To find which of 11 crystals of space group I-4 that contain sulfur has a transverse speed of sound of 1.812 km/s within 0.040 km/s, I calculated the transverse speed of sound for one candidate at a time with PET-OMat-S in UPET.

The mean atomic mass is already known for every candidate, as listed below.

| candidate | mean atomic mass (u) |
|---|---|
| Al2CuAgS4 | 44 |
| In2HgS4 | 80 |
| InTlCu2S4 | 72 |
| ScTlAg2S4 | 74 |
| Na2AlGaS4 | 34 |
| AlTlAg2S4 | 72 |
| SiGeS4 | 38 |
| ZnInCdCuS4 | 61 |
| MgZnCd2S4 | 55 |
| VZnCu2S4 | 46 |
| LiBePS4 | 25 |

Earlier results for crystals of space group I-4 that contain sulfur show that those with a higher mean atomic mass mostly have a lower transverse speed of sound. That is a useful guide when choosing the next candidate. First up is ZnInCdCuS4, with a transverse speed of sound of 2.363 km/s. Too high. A higher mean atomic mass should help, so In2HgS4 is next, with a mean atomic mass of 80 u, and it gives 1.786 km/s. So this crystal is the one, found after two runs.